**A search among crystals of space group C2/m for a chosen band gap**

Among 9 crystals of space group C2/m, I wanted to find one with a band gap of 2.29 eV, allowing 0.09 eV. Rather than calculating all of them, I computed the band gap with PBEsol in SIESTA for one candidate after another. I did not relax the structures with the method used for the properties but beforehand, with r2SCAN. The candidates and their known mean atomic masses are as follows.

| candidate | mean atomic mass (u) |
|---|---|
| MgZn4O5 | 36.6 |
| Cr2Al2C3 | 27.7 |
| Mg4Cd3O7 | 39.0 |
| GeSn5Se6 | 95.0 |
| Zn2As2O7 | 35.7 |
| TiO2 | 26.6 |
| Hf3Ta2N5 | 96.7 |
| ScAl4InN6 | 29.3 |
| W5Mo3N8 | 82.4 |

For crystals of space group C2/m, previous results indicate that the band gap is mostly smaller when the mean atomic mass is higher. This tells me which candidate to take next.

A first calculation, for TiO2, gives 2.74 eV.

As the value is too high, I went on to Mg4Cd3O7, whose mean atomic mass of 39.0 u is higher. The calculation gives 0.97 eV.

A straight line through the last two results puts the target at a mean atomic mass of about 29.8 u. Of the remaining candidates, ScAl4InN6 comes nearest, at 29.3 u, and it gives 2.32 eV.

The search is over: this is the crystal that meets the target of 2.29 eV.